Using PBE in VASP, we calculate the maximum atomic spin moment of 16 crystals that contain europium one by one until a value of 6.567 μB, within 0.005 μB, is found.

Earlier calculations provide the mean nearest-neighbour distance for every candidate. These values are collected below.

| candidate | structure | mean nearest-neighbour distance (Å) |
|---|---|---|
| Eu2TeS | P4/mmm | 3.109 |
| EuPdPtAs2 | P4/nmm | 2.674 |
| Eu2TeSe | R-3m | 3.118 |
| EuZnTe2 | R-3m | 3.037 |
| Sr3EuSi8 | R32 | 2.670 |
| Eu3GaO | Pm-3m | 2.681 |
| EuAgAs | P6_3/mmc | 2.849 |
| Eu2SeO | R-3m | 2.713 |
| EuZnAlP2 | P3m1 | 2.544 |
| EuNi2As2 | I4/mmm | 2.539 |
| EuCd2SbAs | P-3m1 | 2.906 |
| RbEuCl3 | cubic perovskite | 3.052 |
| EuCd2As2 | P-3m1 | 2.829 |
| EuTa2O6 | P4/mmm | 2.061 |
| EuZnAlP2 | P2_1/m | 2.528 |
| EuCo2Si2 | I4/mmm | 2.439 |

Earlier results for crystals that contain europium show that those with a larger mean nearest-neighbour distance mostly have a larger maximum atomic spin moment. This tendency guides the choice among the candidates. We start with EuZnTe2, which gives 6.587 μB. This is too high, so a crystal with a smaller mean nearest-neighbour distance comes next: EuCd2SbAs, whose mean nearest-neighbour distance is 2.906 Å. It gives 6.604 μB. Contrary to the rule of thumb, EuCd2SbAs takes the result further from the target. The mean nearest-neighbour distance evidently does not decide alone, and we continue. Since the result is too high, the next candidate should have a smaller mean nearest-neighbour distance. We choose Eu2SeO, with 2.713 Å, and obtain 6.587 μB. The last two results define a straight line that reaches the target at a mean nearest-neighbour distance of about 2.486 Å. The nearest candidate still available is EuZnAlP2 (P2_1/m), with 2.528 Å, and its result is 6.549 μB. A linear estimate from the last two results places the target near a mean nearest-neighbour distance of 2.616 Å. The closest remaining candidate is Sr3EuSi8 (2.670 Å), which yields 6.564 μB. This value agrees with the target of 6.567 μB within the tolerance, so this crystal is the one looked for.